We look for the biaxial strain in the (001) plane at which GeC (rock salt) has a density of 6.63 g/cm³, within 0.02 g/cm³, using LDA in VASP. We can run the calculations at -3, -1.5, 0, +1.5 and +3 %, and at no other settings.

Our first run is at 0 %. It yields 6.88 g/cm³. Our value is too high. It is known that stretching a crystal usually lowers its density. Following that, we try +1.5 % and obtain 6.76 g/cm³.

From the last two runs, a linear estimate places the target at about +3.1 %. At +3 %, the nearest available setting, we obtain 6.64 g/cm³. This result is close enough to 6.63 g/cm³, so we stop here.